## Searching crystals of space group C2/m for a target minimum direct gap

The runs below search 13 crystals of space group C2/m for one with a minimum direct gap of 1.86 eV, within 0.20 eV. Candidates are taken in turn, and each is calculated with LDA in VASP.

Earlier calculations give the formation energy of each candidate, and these values are listed in the following table.

| candidate | formation energy (eV/atom) |
|---|---|
| La2AlGaSe6 | -1.2191 |
| LaMg2TaO6 | -3.2008 |
| Sc2Si2O7 | -3.5688 |
| SiGePb2O8 | -1.7604 |
| AlGa2Au3O6 | -1.7318 |
| HfSiGe2O8 | -2.7498 |
| La2Sc2InN5 | -1.4483 |
| CaZn3O4 | -2.0387 |
| Li5AuCl6 | -1.6642 |
| MgSiO3 | -3.1825 |
| Li5CuCl6 | -1.7518 |
| Li5AgCl6 | -1.7616 |
| Y6InBN8 | -1.5970 |

In earlier results for crystals of space group C2/m, a smaller minimum direct gap mostly appears together with a higher formation energy, and the search used this relation to decide which candidates to calculate.

A first calculation, for Y6InBN8, returns 0.92 eV. Since the value lies below the target, the search moves to a lower formation energy and takes CaZn3O4 (-2.0387 eV/atom), which yields 1.91 eV. This crystal is therefore the one the search was looking for, found after two runs.